Problem: which of 9 crystals that contain silicon has an effective electron mass of 0.6 mₑ, within 0.1 mₑ? I calculate the effective electron mass with PBEsol in VASP, one candidate at a time.

For each candidate I already know the band gap from earlier calculations:

| candidate | band gap (eV) |
|---|---|
| HfSi2Ge2Sn3O16 (C2) | 2.037 |
| K2SiF6 (Fm-3m) | 7.464 |
| MgCu2SiSe2S2 (Fmm2) | 1.215 |
| ZnGa2SiAs4 (I-42m) | 0.762 |
| Si3Sn3N8 (Pm) | 1.417 |
| Hf4Ti2SiGeO16 (P-4m2) | 3.849 |
| HfCd2SiO6 (Cm) | 1.931 |
| SiP2O7 (P6_3/m) | 6.000 |
| CdAg2SiS4 (I-42m) | 0.947 |

In earlier results for crystals that contain silicon, the effective electron mass is mostly larger when the band gap is larger. This tells me which candidate to try. The first candidate is CdAg2SiS4. Its effective electron mass is 0.2 mₑ. Since that falls short, I pick HfSi2Ge2Sn3O16, with the larger band gap of 2.037 eV. Its result is 0.3 mₑ. I draw a straight line through the last two results. It meets the target at a band gap near 5.307 eV, so I take SiP2O7, with 6.000 eV, and get 0.5 mₑ. With this I have found the crystal for the target of 0.6 mₑ after three runs.